## Computational search for a given mean nearest-neighbour distance in crystals of three elements

The search concerns which of 12 crystals of three elements has a mean nearest-neighbour distance of 2.715 Å to within 0.020 Å. Candidates are evaluated one by one using PBEsol in GPAW.

The table below lists the previously known mean atomic mass of each candidate.

| candidate | structure | mean atomic mass (u) |
|---|---|---|
| Cd2TeS | P3m1 | 96 |
| Li7NbAs4 | C2/c | 37 |
| FeAsS | P2_1/c | 54 |
| TaW3Si8 | Cmmm | 80 |
| InB3As4 | P-43m | 56 |
| MnRhGe | P-62m | 77 |
| ZnNiSe2 | R-3m | 71 |
| CaSnF4 | R-3m | 39 |
| Cd2SeS | P-6m2 | 84 |
| Ag2IBr | R3m | 106 |
| GeSn3O8 | I-42m | 46 |
| CuPtS2 | P4/mmm | 81 |

For crystals of three elements, it is known from earlier results that the mean nearest-neighbour distance is mostly larger where the mean atomic mass is higher. This relation is applied when candidates are chosen.

The search begins with Li7NbAs4, for which a mean nearest-neighbour distance of 2.550 Å is calculated.

The result lies below the target, and the next candidate is therefore FeAsS, whose mean atomic mass is higher at 54 u. A value of 2.231 Å is obtained.

Contrary to expectation, the result for FeAsS departs further from the target. The mean atomic mass thus provides only a partial guide, and the search goes on. A higher mean atomic mass is sought next because the value is too low, and Cd2TeS, with a mean atomic mass of 96 u, gives 2.592 Å.

Since this result is too low, a crystal with a higher mean atomic mass is selected next: Ag2IBr, with 106 u, which gives 2.703 Å.

With this value, the target of 2.715 Å is reached, and this crystal was taken as the answer after four runs.